**Setting the lattice parameter b of Mg3Sb2 (P-3m1) by varying the share of Sb replaced by Bi**

Calculations with PBEsol in Quantum ESPRESSO 7.5 are used to find the share of Sb replaced by Bi at which the lattice parameter b of Mg3Sb2 (P-3m1) equals 4.580 Å within 0.006 Å. The available settings are 0, 25, 50, 75 and 100 %. No other setting can be run.

The search begins at 50 %, with a result of 4.610 Å. Since the result is too high and a single run says nothing about direction, 100 % is tried next. The result is 4.667 Å. A linear estimate puts the target at roughly 24 %, so the next run is at 25 %, the closest setting. It gives 4.580 Å. That result is within the tolerance, and the search stops after three runs.